Finding the biaxial strain in the (001) plane at which the mean nearest-neighbour distance of FeCo (Cmmm) is 2.38 Å, within 0.01 Å, took several PBEsol calculations in VASP, which I describe below. Bear in mind that the calculations can be set up at -3, -2, -1 and 0 % and at no other settings.

The first setting was -1 %, with a result of 2.40 Å. The value so far was too high, and since stretching a crystal usually moves its atoms apart, the next setting had to lie on the side that corrects this. I chose -3 %, which gave 2.36 Å. A linear estimate from the last two runs gives roughly -2.0 %, and since -2 % is the nearest available setting, I ran that and obtained 2.38 Å. Since this lies within the tolerance, the search was complete after three runs.